This search varies the share of Pb replaced by Sn for PbTe (rock salt). The target volume per atom is 31.48 Å³, within 0.10 Å³. Each run is a calculation with WC in SIESTA. The available settings are 0, 25, 50, 75 and 100 %. No other setting can be run.

Start at 0 %. The run gives 33.84 Å³. The first run used a setting at one end of the range. Its value was too high. Only settings on one side remain. The next run uses 25 %. It gives 33.31 Å³. The step helped, but more is needed. At 50 %, the run gives 32.77 Å³. Not far enough yet. Going further, to 75 %, gives 32.15 Å³. Right direction, too short a step. Next run further on, at 100 %: 31.53 Å³. At 100 %, the result is 31.53 Å³. The target is met after five runs.